We want to find the biaxial strain in the (010) plane at which Nb2O5 (C2/m) has a strain normal to the plane of 1.45 %, within 0.10 %. The runs are done with HSE06, using VASP 6.6.1. We should keep in mind that runs can only be made at the following settings: -2, -1, +1 and +2 %.

Starting at +1 %, we find −0.66 %. The value so far is too low. Since a crystal that is stretched in a plane usually gets thinner across it, the next setting should lie on the side this indicates, and so we take −2 %, which gives 1.39 %. That meets the tolerance, and we can stop after two runs.